One candidate at a time, PET-OMat-S runs in UPET 0.3.1 look for a crystal among 15 crystals of space group Cmmm with a density of 9.216 g/cm³, within 0.300 g/cm³. Already known for all candidates is the mean atomic mass:

```
candidate    mean atomic mass (u)
TiNb                        70.39
Y2AlGaNi8                   62.01
Ga2AgAs2                    79.43
FeNi                        57.27
Al6Ni2CuPt3                 77.34
YSc2InN4                    43.71
FeRu                        78.46
LiY2MgNi                    53.55
TiAl2                       33.94
NbW3                       161.11
LuMg2B6                     32.05
Hf3TiO8                     59.28
HfTiSe4                     90.37
Al5Co2Ru3                   55.60
MnPd7                       99.98
```

Earlier results for crystals of space group Cmmm show that a higher mean atomic mass mostly goes with a higher density, which guides the choice. The first candidate, Al5Co2Ru3, gives 7.185 g/cm³. The result is too low. Next comes Al6Ni2CuPt3, whose mean atomic mass is higher (77.34 u). It gives 9.381 g/cm³. This crystal is the one the search was looking for.